Calculations with PBEsol in the unnamed plane-wave code are used to answer one question: at which strain along [100] under uniaxial stress does ZrS2 (Pca2_1) reach a uniaxial stress of 1.0 GPa, within 0.2 GPa? Runs can only be made at -1.5, -0.75, +0.75 and +1.5 %.

We start at -1.5 %. The result is -2.2 GPa. Here the result is too low. Since more stretching needs more tensile stress, we can tell where to look rather than guess. The next run uses -0.75 %, and it yields -1.1 GPa. The last two runs define a straight line. It meets the target at about +0.68 %, so we take the nearest setting, +0.75 %. The result is 1.1 GPa. We are now within the tolerance, and the search is complete.